# Tuning the mean nearest-neighbour distance of GeSn5 (Cm) through the biaxial strain in the (010) plane

The question here is at which biaxial strain in the (010) plane the mean nearest-neighbour distance of GeSn5 (Cm) reaches 2.707 Å, within 0.001 Å, and we answer it with GFN1-xTB calculations in tblite. What we have to work with is a fixed set of settings, namely 0, +1.2, +2.4 and +3.6 %.

Beginning at 0 %, the result is 2.699 Å. The value so far is too low, and since stretching a crystal usually moves its atoms apart, the next setting to try is +1.2 %, which gives 2.707 Å. That is close enough, and with two runs made the search is finished.